This entry records a search among 9 crystals that contain molybdenum for one with a density of 12.366 g/cm³, to within 0.400 g/cm³. Candidates are calculated one after another using LAK in VASP 6.6.1.

The following table gives the known mean atomic mass of each candidate.

| candidate | structure | mean atomic mass (u) |
|---|---|---|
| TaW2Mo | P4/mmm | 161.15 |
| WMoN2 | P-6m2 | 76.95 |
| W4MoN5 | P-6m2 | 90.13 |
| WMoO6 | P4mm | 46.97 |
| TiW2MoSi5 | Cm | 72.44 |
| MoN | WC type | 54.98 |
| TaWMoN3 | R3 | 83.79 |
| TiAlMo | half-Heusler | 56.93 |
| MoSiGe | F222 | 65.55 |

Previous results for crystals that contain molybdenum point to a common tendency, namely that a higher mean atomic mass mostly accompanies a higher density. This informs the choice.

The search began with TaW2Mo. Its density came out as 15.815 g/cm³. The value lies above the target. The next calculation was for TaWMoN3, which has a lower mean atomic mass (83.79 u), and the result was 13.114 g/cm³. The straight line through the two latest results met the target at a mean atomic mass of about 62.37 u, and MoSiGe, at 65.55 u, was the nearest candidate left. It gave 7.489 g/cm³. Drawing a straight line through the previous two results pointed to a mean atomic mass of about 81.36 u. Among those left, WMoN2 (76.95 u) was closest. Its result was 12.446 g/cm³. The result matches the target of 12.366 g/cm³, so this is the crystal that was looked for. The search took four runs.